# ScInSiGeO7 (P1): strain normal to the plane against biaxial strain in the (001) plane

This section determines, by SevenNet-0 calculations in SevenNet 0.13.0, the biaxial strain in the (001) plane that brings the strain normal to the plane of ScInSiGeO7 (P1) to 2.53 % within 0.20 %. Only the settings -2.4, -1.2, +1.2 and +2.4 % can be computed.

The search begins at +1.2 %, where the value obtained is -1.18 %. The setting -2.4 % is chosen next, since the value so far is too low and a crystal that is stretched in a plane usually gets thinner across it. The calculation at -2.4 % gives 2.47 %. The deviation from 2.53 % is within the tolerance. The search is complete after two runs.